Here the question is which of 11 arsenic-doped crystals that contain phosphorus gives a substitution energy of −0.11 eV. A deviation of 0.02 eV is allowed. The substitution energy is calculated candidate by candidate, using PBE in VASP 6.6.1. The distance to the site's neighbours of every candidate is known from earlier calculations. Here they are.

```
candidate	crystal structure	defect	mean distance to neighbours (Å)
InP	zinc blende	As-doped, cell of 32 atoms	2.65
In2SbP	R3m	As-doped, cell of 28 atoms	2.73
AlP	zinc blende	As-doped, cell of 54 atoms	2.45
Ba3Zn3P2TeO14	P321	As-doped, cell of 46 atoms	1.72
CuSi2P3	P3m1	As-doped, cell of 24 atoms	2.43
CdSnSbP	R3m	As-doped, cell of 28 atoms	2.66
AlGaIn4P6	Pm	As-doped, cell of 24 atoms	2.58
Al3In3Sb4P2	P3m1	As-doped, cell of 36 atoms	2.70
GaP	zinc blende	As-doped, cell of 32 atoms	2.46
SiP	–	As-doped, sheet, cell of 36 atoms	2.39
Mg3P2	Ia-3	As-doped, cell of 40 atoms	2.65
```

For arsenic-doped crystals that contain phosphorus, earlier results link two properties. When the distance to the site's neighbours is larger, the substitution energy is mostly lower. The search follows this trend.

First comes As-doped GaP. Its result is 0.20 eV. Too high. The next candidate needs a larger distance to the site's neighbours. That is As-doped AlGaIn4P6, at 2.58 Å. Its result is 0.04 eV. Draw a straight line through the last two results. It reaches the target near a distance to the site's neighbours of 2.69 Å. The closest remaining candidate is As-doped Al3In3Sb4P2, with 2.70 Å. Its result is −0.10 eV. That is close enough to −0.11 eV. So this crystal is the answer. It took three runs.